A hunt through crystals of space group P-4m2 for a target band gap

Out of 13 crystals of space group P-4m2, which one comes to a band gap of 1.35 eV, within 0.10 eV? We check the candidates one after another with PBE in SIESTA. The crystal structures were relaxed beforehand with LDA, a different method from the one used for these values.

The mean atomic mass of every candidate is already known:

```
candidate      mean atomic mass (u)
La2Mn3AuSi4                   75.19
Ga2AsP                        61.34
LaNbO4                        49.30
La2Fe3AuSi4                   75.47
ScTaO4                        48.32
TaAlO4                        45.32
ScNbO4                        33.64
La2Co3AuSi4                   76.39
La2Ti3AuSi4                   73.07
ZrHf4TiSi2O16                 48.55
Hf4TiWSi2O16                  52.41
YNbO4                         40.97
Co3Ni3Pt2                     92.88
```

The choice is guided by a pattern seen earlier in crystals of space group P-4m2. Those whose mean atomic mass is higher mostly have a smaller band gap.

1. First up is Hf4TiWSi2O16, and its band gap is 0.00 eV.
2. The result is below the target, so we turn to a crystal with a lower mean atomic mass, namely ScNbO4 (33.64 u), which gives 1.79 eV.
3. On a straight line through the last two results, the target falls at a mean atomic mass of about 38.25 u. So we try YNbO4, the closest one left at 40.97 u, and get 1.67 eV.
4. The result is above the target, so we turn to a crystal with a higher mean atomic mass, namely TaAlO4 (45.32 u), which gives 3.10 eV.
5. TaAlO4 breaks the rule of thumb. Its result lies further from the target, which shows that the mean atomic mass alone does not decide the outcome. With the result too high, the search moves to LaNbO4, whose mean atomic mass is 49.30 u, a higher value. It yields 1.35 eV.

So this is the crystal we set out to find, and it took five runs to get there.